Target for YCl (single layer): mean nearest-neighbour distance of 2.808 Å, tolerance 0.020 Å. The setting varied is share of Cl replaced by F. Calculations use SevenNet-0 in SevenNet 0.13.0. The grid of settings is fixed at 0, 12.5, 50, 75 and 100 %, so every run has to use one of these.

Starting at 50 %: 2.480 Å. The value falls short of the target. A probe at 12.5 % returns 2.700 Å.

Continuing past the last setting, 0 % gives 2.805 Å. This is within tolerance of the target, so the search ends.